# Adjusting biaxial strain in the (0001) plane to reach a target in-plane stress in HfTiSi2C4 (P3m1)

For HfTiSi2C4 (P3m1), we look for the biaxial strain in the (0001) plane that gives an in-plane stress of -12.00 GPa within 1.00 GPa. The in-plane stress is calculated with PBE, using GPAW 26.7.0. For this question, the set of allowed settings is fixed: -3, -1.5, +1.5 and +3 %.

Run 1 is at +1.5 % and gives 4.95 GPa. The next run uses -1.5 % and gives -5.79 GPa. This choice follows from two facts: the value so far is too high, and more stretching needs more tensile stress. The linear estimate from the last two runs is about -3.2 %. At -3 %, the nearest available setting, the result is -12.29 GPa. This is within the tolerance, so the search ends.